At which biaxial strain in the (001) plane does the density of PdPtSi2 (Pmn2_1) reach 9.915 g/cm³, within 0.010 g/cm³? Calculations with PBE in CP2K are used to answer this. Calculations are available at -3, -2, -1 and 0 % and at no other settings.

Starting at −1 % gives a value of 9.820 g/cm³. With the current result too low, the next step follows from the fact that stretching a crystal usually lowers its density. That step is −2 %, and its value is 9.914 g/cm³. Since this falls within the tolerance, the search is complete.